The in-plane stress of Ge2Sn2Te2SeS (Pm) is calculated at several values of biaxial strain in the (001) plane with rev-vdW-DF2 in Quantum ESPRESSO 7.5, until it reaches 0.80 GPa to within 0.20 GPa. Results can only be obtained for -3, -1.5, +1.5 and +3 %.

The first run, at -1.5 %, gives -1.21 GPa.

At this stage the result is too low. It is known that more stretching needs more tensile stress, so the search moved to +1.5 %, which gave 0.75 GPa. The result is within the tolerance, and no further runs are needed.